This study addressed the thickness of a film with (10-10) faces required for an ionisation energy of 5.267 eV in BP (wurtzite), within 0.030 eV. The ionisation energy was calculated with r2SCAN using GPAW 26.7.0. Prior to these calculations, the structures were relaxed with PBEsol. Only the settings 5.5, 8.3, 11 and 13.8 Å were available for the calculations.

The starting point was 5.5 Å, with a result of 5.609 eV.

An extreme setting was used first, and its result was too high. This left settings on one side only. Of these, 8.3 Å was calculated next, with a result of 5.278 eV. This met the target of 5.267 eV within the tolerance, completing the search after two runs.